This entry records a search for the strain along [010] under uniaxial stress at which In2SiGeO7 (Cm) attains a uniaxial stress of 2.209 GPa to within 0.200 GPa, using PBEsol in VASP. Calculations for this entry are available only at -2, -1, +1 and +2 %.

The opening run is made at -1 % and comes out at -1.046 GPa. Given that more stretching needs more tensile stress, a result that is too low calls for a move toward +2 %. The run there gives 2.085 GPa. The result lies within the allowed deviation from the target, so the search ends after two runs.